For a set of 10 crystals that contain carbon, the task is to find one with a maximum zone-centre phonon frequency without LO shift of 591.76 cm⁻¹, within 10.00 cm⁻¹. Candidates are calculated one by one with SevenNet-l3i5 in SevenNet 0.13.0. The following table gives the known mean atomic mass of each candidate.

```
candidate    structure  mean atomic mass (u)
Si8Ge3C5            Pm                    31
Ta4V2C3N3        P-62m                    75
TaVWC3            P3m1                    75
HfSi2C3           P3m1                    45
Si2GeSnC2         P3m1                    45
TaNbCrC3          I4mm                    60
Hf3Ti2W3C4        P3m1                   103
Sn2CO             R-3m                    66
Hf3Ti3Si2C4       P3m1                    65
Nb7WCN5           Amm2                    65
```

The next candidate was chosen using a trend from earlier results for crystals that contain carbon: a higher mean atomic mass mostly goes with a lower maximum zone-centre phonon frequency without LO shift. Starting with TaNbCrC3, the calculated maximum zone-centre phonon frequency without LO shift is 764.98 cm⁻¹. Because this is too high, we move to a higher mean atomic mass and calculate Ta4V2C3N3, whose mean atomic mass is 75 u. This gives 704.36 cm⁻¹. From a straight line through the last two results, the target should lie at a mean atomic mass of about 103 u. Hf3Ti2W3C4, at 103 u, is the nearest of those left and gives 589.55 cm⁻¹. The search stopped here, since this crystal gives the required value within the tolerance.